# Share of Ge replaced by Si required for a given density of states near the Fermi level of TiCoGe (P-62m)

Question: at which share of Ge replaced by Si does the density of states near the Fermi level of TiCoGe (P-62m) reach 0.797 states/eV per atom, within 0.001 states/eV per atom? Calculations with LDA (VWN) in FLEUR are used to answer it. All calculations start from structures relaxed earlier with PBE. For this search, runs are limited to 0, 33.3, 66.7 and 100 %.

Run 1 is made at 100 %. Result: 0.750 states/eV per atom. The first run used the outermost setting and gave a value that is too low. Only settings on one side remain, so the next run uses 33.3 %. It gives 0.797 states/eV per atom. With this result inside the tolerance of the target, the search is complete.